Search over share of S replaced by Te for a chosen lattice parameter a in In2SeS (single layer)

The question is which share of S replaced by Te gives In2SeS (single layer) a lattice parameter a of 4.251 Å, within 0.010 Å. It is answered by calculations with PET-OMat-S, carried out in UPET. Calculations are available only at the following settings: 0, 25, 50, 75 and 100 %.

The first run, at 0 %, gives 4.011 Å.
With the first value too low at an end of the available range, all remaining settings lie on one side of it. Next comes 50 %, at which the result is 4.126 Å.
This is closer, but not yet close enough, so 75 % is tried next, further in the same direction. It gives 4.188 Å.
The last step went the right way but not far enough, so the next run is at 100 %. It gives 4.254 Å.
As this falls within the tolerance, the search is complete.
By interpolation, the value would be exactly 4.251 Å at about 98.9 %.

The table below lists every run described above, in the order in which it was carried out.

```
share replaced (%)  a (Å)
0                   4.011
50                  4.126
75                  4.188
100                 4.254
```